The search covers 11 crystals of space group I-4, with a volume per atom of 22.16 Å³, within 0.50 Å³, as the aim. One candidate at a time is calculated with PBE in Quantum ESPRESSO 7.5. The table gives the known mean atomic mass of each candidate.

```
candidate   mean atomic mass (u)
Cu2GePbSe4                 90.35
TiSi4GeN8                  24.64
BPO4                       17.63
ZrHfTi2O8                  41.12
HfSi4GeN8                  33.97
CaTiRuPbO6                 49.22
Cu2HgSiSe4                 83.96
Al2GaInN4                  36.82
ZrHfSi2O8                  37.82
ZrSi4GeN8                  27.73
AlGaCu2Se4                 67.46
```

In crystals of space group I-4, as earlier results show, the volume per atom mostly rises with the mean atomic mass, being larger where the mean atomic mass is higher, and the choice follows this.

1. Starting with TiSi4GeN8, the result is 10.56 Å³.
2. Since the result is too low, AlGaCu2Se4 is taken next, with its higher mean atomic mass of 67.46 u. It gives 22.40 Å³.

The crystal sought is thus found, its value meeting the target of 22.16 Å³ within the tolerance.